Here is how I looked for the share of Zr replaced by Hf that brings the density of ZrSe2 (Pca2_1) to 7.9 g/cm³, within 0.1 g/cm³. All runs used PBEsol in GPAW. For the setting itself, the options are limited to 0, 25, 50, 75 and 100 %.

The first run, at 25 %, gave 6.7 g/cm³. Too low, but with only one run I couldn't tell which way to move. A second run at 50 % gave 7.3 g/cm³.

A linear estimate from the last two runs gives about 75 %. Running at 75 %, the nearest setting available, gave 7.8 g/cm³. That was close enough, so the search ended after three runs.